Which of 16 crystals that contain boron has a density of 3.58 g/cm³, within 0.20 g/cm³? We calculate the density for one candidate at a time, with PBE in the unnamed plane-wave code. Each candidate's mean atomic mass is known beforehand:

```
candidate   structure  mean atomic mass (u)
AlB3P4          I-42m                    23
GaBAs2          P-4m2                    58
B3F2           P4/mbm                    14
BN              I-4m2                    12
MgB3         P6_3/mmc                    14
PdB3         P4_2/mcm                    35
B2C               P-1                    11
ZrB2             Pmmm                    38
BeB3P2           R-3m                    17
In3B2As          R-3m                    74
BO              Fd-3m                    13
TiB4             Pmmm                    18
HfB3N          Pmc2_1                    45
Zr3B       Cu3Au type                    71
HfB4           I4/mmm                    44
CsB3H2           R-3m                    28
```

For crystals that contain boron, earlier results link a higher mean atomic mass mostly to a higher density. The next candidate is chosen accordingly.

1. We start with BeB3P2. Its density comes out as 2.14 g/cm³.
2. Too low. We move to a higher mean atomic mass and take PdB3 (35 u), which gives 4.91 g/cm³.
3. A straight line through the last two results meets the target at a mean atomic mass of about 26 u, so we calculate CsB3H2, the nearest remaining at 28 u, and get 3.48 g/cm³.

That matches the target of 3.58 g/cm³, so this crystal is the one sought. The search ends after three runs.